Which crystal has a minimum direct gap of 0.33 eV, within 0.07 eV? There are 13 crystals that contain phosphorus to choose from. We calculate the minimum direct gap for one at a time, with AM05 in SIESTA. Before these calculations, the structures had been relaxed with PBE. For every candidate we already know the mean atomic mass. The table gives it.

```
candidate         mean atomic mass (u)
Al4SbAs2P (R3m)                     51
Al2In3P5 (R3m)                      55
B3SbAsP (P3m1)                      43
Al5As3P2 (R3m)                      42
GaInAsP (Pmc2_1)                    73
Al3B2As3P2 (R3m)                    39
In5AsP4 (R3m)                       77
Al3AsP2 (P3m1)                      36
Al2GaP3 (P3m1)                      36
Li6LaYP4 (P2/m)                     33
GaInP2 (P3m1)                       62
CdP (Pbca)                          72
AlGa5P6 (Cm)                        47
```

Among crystals that contain phosphorus, a higher mean atomic mass mostly goes with a smaller minimum direct gap. This is known from earlier results, and it guides our choice.

Start with In5AsP4. Its minimum direct gap is 0.20 eV.

We are too low. A crystal with a lower mean atomic mass should help. GaInAsP has 73 u and gives 0.37 eV.

This crystal meets the target of 0.33 eV. We stop after two runs.